## A screen of crystals of two elements for a chosen density

Among 12 crystals of two elements, the workflow searches for one with a density of 4.9 g/cm³ within 0.4 g/cm³. The density is obtained from PBE calculations in CP2K, one candidate at a time. Each candidate's mean atomic mass is already known. The table below lists these values.

| candidate | structure | mean atomic mass (u) |
|---|---|---|
| ZnS | NiAs type | 48.7 |
| GeO2 | Fd-3m | 34.9 |
| AgAu | Pmmn | 152.4 |
| TaGe2 | I4/mmm | 108.7 |
| Si9Pb | R3m | 46.0 |
| NiH | rock salt | 29.9 |
| HgPd3 | Cu3Au type | 130.0 |
| OsMo3 | Pm-3n | 119.5 |
| SiGe11 | P3m1 | 68.9 |
| TiAl2 | Cmmm | 33.9 |
| SiO2 | P4_32_12 | 20.0 |
| ZnTe | NiAs type | 96.5 |

Previous results for crystals of two elements point to a common trend, in which candidates with a higher mean atomic mass mostly have a higher density. This trend is used to pick the next candidate. The search begins with TaGe2, which gives 10.9 g/cm³. The last result exceeds the target, so Si9Pb is calculated next, with a lower mean atomic mass of 46.0 u. It gives 3.4 g/cm³. From the last two points, a straight line predicts a mean atomic mass of roughly 58.5 u. The nearest remaining crystal is ZnS, with 48.7 u. It yields 4.8 g/cm³. This crystal is the one that was looked for, so the search ends here.